Calculations with PBE+D3(BJ) in Quantum ESPRESSO 7.5 determine the strain along [001] under uniaxial stress at which the volume per atom of Sr2CuBr2O2 (I4/mmm) comes to 19.52 Å³, within 0.02 Å³. Settings other than 0, +0.75, +1.5 and +2.25 % are not available.

At 0 %, the first result is 19.32 Å³. With the value too low and given that stretching a crystal usually gives it more volume, the next run uses +0.75 %. It gives 19.42 Å³. A linear estimate from the last two runs puts the target near +1.50 %. The closest setting available is +1.5 %, which gives 19.52 Å³. This meets the target within the tolerance, and no further runs are needed.

The table lists every run above in the order in which it was made.

```
strain (%)  volume per atom (Å³)
0                          19.32
0.75                       19.42
1.5                        19.52
```